Tuning the volume per atom of Ta2N (P-31m) by strain along [1-100] under uniaxial stress

The question is at which strain along [1-100] under uniaxial stress the volume per atom of Ta2N (P-31m) comes to 13.27 Å³ to within 0.01 Å³. It is answered by calculations with HSE06 in the unnamed code. The protocol allows calculations at -2.4, -1.2, 0, +1.2 and +2.4 % and at no intermediate or further settings.

Run 1, at −2.4 %, gives 13.07 Å³. The current result is too low. It is known that stretching a crystal usually gives it more volume, so the search moves to −1.2 %, where the value is 13.13 Å³. Drawing a straight line through the two latest results puts the target near +1.6 %, so the next run is at +1.2 %. It gives 13.27 Å³. With 13.27 Å³, the run at +1.2 % satisfies the target, so the search stops here after three runs.